The task is to determine the biaxial strain in the (0001) plane that brings the mean nearest-neighbour distance of Hf2MoCN2 (P3m1) to 2.1799 Å ± 0.0006 Å, by calculations with PBE in CP2K. Results can be obtained at -1.5, -1, -0.5 and 0 %, but not at intermediate settings.

At 0 %, the starting point, the result is 2.1883 Å.

The value so far is too high. Since stretching a crystal usually moves its atoms apart, the next setting is -1 %. It gives 2.1819 Å.

A linear estimate from the last two results puts the target near -1.31 %. The closest setting available, -1.5 %, gives 2.1788 Å.

No setting meets the tolerance. The target of 2.1799 Å lies between the results for -1.5 % and -1 %, which are neighbouring settings, but neither result is close enough. The closer is -1.5 %, with 2.1788 Å. A straight line between the two results reaches the target at about -1.32 %.